**A crystal with the wanted substitution energy among selenium-doped crystals**

Using VASP with r2SCAN, candidates among 11 selenium-doped crystals are calculated one by one until one has a substitution energy of -1.25 eV, within 0.20 eV.

Earlier calculations give the change in volume per atom of each candidate:

```
candidate  crystal structure                      defect  change in volume (%)
LaCuSO                P4/nmm  Se-doped, cell of 32 atoms                  1.01
MgO2                    Pa-3  Se-doped, cell of 48 atoms                  3.89
SrHfSb2                 R-3m  Se-doped, cell of 28 atoms                 -1.42
Zr2CS               P6_3/mmc  Se-doped, cell of 32 atoms                  0.82
LiMgP           half-Heusler  Se-doped, cell of 48 atoms                  0.46
NbN                NiAs type  Se-doped, cell of 36 atoms                  3.80
Hg3S2Cl2               I2_13  Se-doped, cell of 28 atoms                  0.59
HfTi2CN2              I4/mmm  Se-doped, cell of 30 atoms                  5.93
ZrSO                  P4/nmm  Se-doped, cell of 24 atoms                  1.13
Zn3CdTeS3               P3m1  Se-doped, cell of 32 atoms                 -1.56
YN                 rock salt  Se-doped, cell of 54 atoms                  2.08
```

For selenium-doped crystals, earlier results link a larger change in volume per atom with a higher substitution energy in most cases. Candidates are picked with this in mind.

1. The first calculation, for Se-doped ZrSO, gives 0.62 eV.
2. To bring the value down, Se-doped SrHfSb2 is chosen (change in volume per atom -1.42 %, smaller). Result: -1.36 eV.

Match found. The search ends with this crystal.